Question: what pressure gives RbKBrF (Pmmm) a lattice parameter a of 3.799 Å, within 0.006 Å? Runs at several settings with PBEsol in GPAW 26.7.0 answer it. Only the following settings can be run: 0, 1, 2 and 3 GPa.

Run 1 is at 1 GPa. It gives 3.744 Å. Current value: too low. Because pressure usually shortens the lattice parameters, the search moves toward 0 GPa. Result: 3.796 Å. That is close enough to the target 3.799 Å, and the search ends after two runs.